Screening crystals that contain gallium for a target transverse speed of sound

This entry follows a search through 16 crystals that contain gallium for a transverse speed of sound of 3.4 km/s, within 0.1 km/s. Each candidate is calculated in turn with PET-OMat-S, using UPET.

The candidates and their known values of mean atomic mass are listed below.

```
candidate           mean atomic mass (u)
ScAlGa4In2As8 (Pm)                    74
Sc2AlGaN4 (I-4)                       30
Ga3InP4 (P-43m)                       56
Ba4Y2ScGaSe10 (Cm)                    91
Ga3SbAsP (Imm2)                       73
SrAlGa3 (I-4m2)                       65
YGaAu (P6_3/mmc)                     119
LaGa5Fe (P4/mmm)                      78
GaIn2AuSb4 (R3m)                     123
AlGaSbN (Pm)                          58
AlGa4P4N (R3m)                        44
Ga3InSbN3 (Pmm2)                      61
Al2Ga4Sb3P3 (Pm)                      66
AlGa2InS6 (R3)                        47
Ga2In3As2P3 (R3m)                     73
Al2GaIn2P5 (Cm)                       51
```

Earlier results for crystals that contain gallium show that those with a higher mean atomic mass mostly have a lower transverse speed of sound. This helps decide which candidate to try next. Starting with ScAlGa4In2As8, we get 2.3 km/s. That is too low, so next comes a crystal with a lower mean atomic mass: Sc2AlGaN4, at 30 u. It gives 4.0 km/s. Drawing a straight line through the last two points, the target should sit near a mean atomic mass of 46 u. AlGa2InS6 is nearest among those left, with 47 u, and comes out at 2.5 km/s. The last two results, joined by a straight line, point to a mean atomic mass near 37 u. Of the remaining crystals, AlGa4P4N fits best (44 u). Its result is 3.4 km/s. That fits, so the search stops with this crystal.